### A search among crystals of space group Imma for a specified Young's modulus

The aim is to find, among 9 crystals of space group Imma, a crystal whose Young's modulus is 102.5 GPa to within 8.0 GPa. Candidates are calculated one after another using MACE-MPA-0 in MACE. Earlier calculations provide the volume per atom for every candidate, as given in the following table.

| candidate | volume per atom (Å³) |
|---|---|
| MgGaInO4 | 12.0 |
| TaAlCu | 14.4 |
| CuAgO4 | 14.3 |
| YCoCu | 15.9 |
| MgZnGeS4 | 20.0 |
| TiNbCoRu | 14.7 |
| LuYZr2O7 | 13.3 |
| VCrSe4 | 21.3 |
| MgSi2O4 | 10.9 |

Previous calculations on crystals of space group Imma show that a lower Young's modulus is mostly found together with a larger volume per atom. The next candidate is chosen with this in mind. The first result, for MgGaInO4, is 170.2 GPa. The last value being too high, TiNbCoRu follows, with a larger volume per atom of 14.7 Å³. It returns 103.3 GPa. With this result inside the tolerance, the crystal is identified and the search stops.